Aim: to find the biaxial strain in the (010) plane at which the strain normal to the plane of IrRu3 (Pmm2) reaches 0.42 %, within 0.08 %. Method: PBEsol calculations in Quantum ESPRESSO. The protocol allows calculations at -1.5, -0.75, +0.75 and +1.5 % and at no intermediate or further settings.

Run 1, at +1.5 %, gives −0.79 %. At this stage the result is too low, and a crystal that is stretched in a plane usually gets thinner across it. Setting +0.75 % is therefore run next. It gives −0.39 %. On a linear estimate the target lies at about −0.77 %. Of the settings available, −0.75 % is nearest. It gives 0.39 %. This meets the target of 0.42 % within the tolerance, and the search stops here.